We are looking for a minimum optical phonon frequency of 107.2 cm⁻¹, within 5.0 cm⁻¹, among 13 crystals of space group Pmn2_1. The minimum optical phonon frequency is calculated for one crystal at a time, with r2SCAN in the unnamed plane-wave code.

Here is the mean nearest-neighbour distance of each candidate, taken from earlier calculations.

```
candidate   mean nearest-neighbour distance (Å)
ZnCdTe2                                  2.6946
Cd2SeS                                   2.5712
GaAlP2                                   2.3641
ZnBeSe2                                  2.2811
ZnAg2SiS4                                2.2537
ZnCdO2                                   2.0189
AlHO2                                    1.3583
CsRbPb2Br6                               3.1034
ZrGeO4                                   1.9377
HgCdTe2                                  2.8401
Li3VO4                                   1.8024
FePI                                     2.3758
TiGeO4                                   1.8992
```

Earlier results for crystals of space group Pmn2_1 show that those with a larger mean nearest-neighbour distance mostly have a lower minimum optical phonon frequency. We use this to guide the choice.

Starting with CsRbPb2Br6, we get 19.2 cm⁻¹.

Since the result is too low, Cd2SeS comes next. Its mean nearest-neighbour distance of 2.5712 Å is smaller. The calculation gives 35.4 cm⁻¹.

This is too low, so a crystal with a smaller mean nearest-neighbour distance is chosen next: ZnCdO2, with a mean nearest-neighbour distance of 2.0189 Å. It gives 57.5 cm⁻¹.

Being below the target, the result points to a smaller mean nearest-neighbour distance. For Li3VO4 (mean nearest-neighbour distance 1.8024 Å), the calculation gave 145.1 cm⁻¹.

From the last two results, a straight line points to a mean nearest-neighbour distance of about 1.8961 Å. Among those left, TiGeO4 is closest with 1.8992 Å. The calculation gives 108.2 cm⁻¹.

This crystal fits the target, and the search is done.